Finding the biaxial strain in the (001) plane that gives SiGe2Sn3 (Imm2) the wanted strain normal to the plane

Problem: at which biaxial strain in the (001) plane does the strain normal to the plane of SiGe2Sn3 (Imm2) reach -0.75 %, to within 0.20 %? We answer this with r2SCAN calculations in VASP. Keep in mind that calculations are available only at -2, -1, +1 and +2 %, so the answer has to be one of these settings.

The calculation at +2 % comes out at -1.71 %.

So far the result is too low. Recall that a crystal that is stretched in a plane usually gets thinner across it. Following that, we try +1 % next and obtain -0.85 %. That is close enough to the target of -0.75 %, and the search ends after two runs.